The task is to find a crystal with a density of 5.92 g/cm³, within 0.10 g/cm³, among 12 crystals that contain zinc. Calculations run one by one with r2SCAN in GPAW 26.7.0.

The table lists the mean atomic mass of all candidates, known beforehand.

```
candidate              mean atomic mass (u)
Sr2ZnN2 (I4/mmm)                         54
ZnBC (P-6m2)                             29
ZnPbTeS (P4/mmm)                        108
LiZn (Fd-3m)                             36
Zn2Sn2TeSe3 (P4/mmm)                     92
ZnSnO2 (Pm)                              54
SrZn2Ge2 (I4/mmm)                        73
Zn6Mo (Fm-3m)                            70
MgZnSi (half-Heusler)                    39
LiZnAg2 (P4/mmm)                         72
Zn2CdHgS4 (Cm)                           72
MgZnSe2 (R-3m)                           62
```

Known trend for crystals that contain zinc: mean atomic mass and density mostly rise together. The choice of candidates follows this.

1. First: MgZnSi. Result: 3.52 g/cm³.
2. That is too low. Next comes a crystal with a higher mean atomic mass: SrZn2Ge2, at 73 u. It gives 5.96 g/cm³.

The target was 5.92 g/cm³. This crystal meets it. No further candidates are needed.